### The lattice parameter a of Al2Ru (I4/mmm) as the pressure is varied

At which pressure does the lattice parameter a of Al2Ru (I4/mmm) come to 3.127 Å, within 0.003 Å? We answered this with PBE calculations in VASP. Only 0, 4, 8 and 12 GPa are available as settings for the runs.

We started at 0 GPa. This gives 3.150 Å. The current result is too high. Because pressure usually shortens the lattice parameters, the search moved to 8 GPa, which gave 3.106 Å. The linear estimate is 4.2 GPa. The nearest setting we can use is 4 GPa. It gives 3.127 Å. This is within the tolerance, and the search ends.